Find one of 10 crystals that contain tellurium whose band gap is 2.19 eV, within 0.08 eV. You compute the candidates one after another using HSE06 in VASP 6.6.1. A separate PBEsol relaxation fixed the crystal structures before this step.

The table below lists the mean atomic mass of every candidate, which is already known.

```
candidate,structure,mean atomic mass (u)
Mg8Hg4TeSe4S7,P3m1,69.36
CrAgTe2,P-3m1,103.77
Ca2ZrHfTe6,P2_1/c,111.55
Zn3Te2Se,I-4m2,88.39
CdHg2Te3,Imm2,149.40
Zn4Te3S,P-43m,84.55
CsRbTeI6,F-43m,123.04
BiSbTe4,C2/m,140.19
Mg4TeSeS2,R3m,45.99
Cd3Te2Se,P-3m1,111.90
```

Past results for crystals that contain tellurium guide the search. In these crystals a higher mean atomic mass mostly means a smaller band gap.

You start with Cd3Te2Se, which gives 0.00 eV. The result lies below the target. You move to a lower mean atomic mass and pick Mg4TeSeS2 (45.99 u), which yields 2.18 eV. The value is close enough to 2.19 eV, so this crystal is the answer.